The aim was to find the biaxial strain in the (001) plane that brings the volume per atom of Y2Sc2AlInN6 (P2/m) to 11.7 Å³, within 0.1 Å³. The calculations used r2SCAN in VASP 6.6.1. No setting other than -4.5, -3, -1.5 and 0 % is accessible to the calculations.

The first run, at -1.5 %, gave 12.1 Å³.

So far the result is too high. It is known that stretching a crystal usually gives it more volume. The search therefore moves to -4.5 %. There the value is 11.5 Å³.

The last two runs define a straight line that meets the target at roughly -3.5 %. The nearest setting we could use was -3 %, and it gave 11.8 Å³.

This lies within the tolerance of the target value. No further runs are needed.

The runs described in this section are listed below in the order of execution.

```
strain (%)  volume per atom (Å³)
-1.5                        12.1
-4.5                        11.5
-3                          11.8
```